This search goes through 11 crystals that contain gold to find a density of 6.81 g/cm³, within 0.30 g/cm³. One candidate is calculated at a time, using r2SCAN in the unnamed plane-wave code.

The candidates and their known mean atomic masses are as follows.

| candidate | structure | mean atomic mass (u) |
|---|---|---|
| AlGaAu2S4 | I-4 | 77.4 |
| Cu3Au4PdSn4 | C2/m | 130.0 |
| ScAu2 | I4/mmm | 146.3 |
| Au2Pb | I4_1/amd | 200.4 |
| AlFeAu2O4 | R-3m | 67.6 |
| In8Ag3Au | Pm-3m | 119.9 |
| AuSi4 | Ccce | 61.9 |
| Cs4Au6S5 | P31m | 124.9 |
| AlCuAu2 | I-4m2 | 121.1 |
| GaAuTe2 | I-42d | 130.5 |
| NaAu2 | cubic Laves | 139.0 |

For crystals that contain gold, earlier results show that the density is mostly higher where the mean atomic mass is higher. This helps in choosing which candidate to try.

The first calculation, for AlCuAu2, gives 13.28 g/cm³.

Too high. The search moves to a lower mean atomic mass and takes AuSi4 (61.9 u). Its result is 6.32 g/cm³.

A straight line through the last two results puts the target at a mean atomic mass of about 66.1 u. Of the remaining candidates, AlFeAu2O4 comes nearest, with 67.6 u, and gives 9.58 g/cm³.

No match was found. Judging by the results so far and the rule behind the search, the mean atomic mass of the wanted crystal should lie between 61.9 u and 67.6 u. No candidate left to try has a mean atomic mass in that interval. The closest was AuSi4, at 6.32 g/cm³.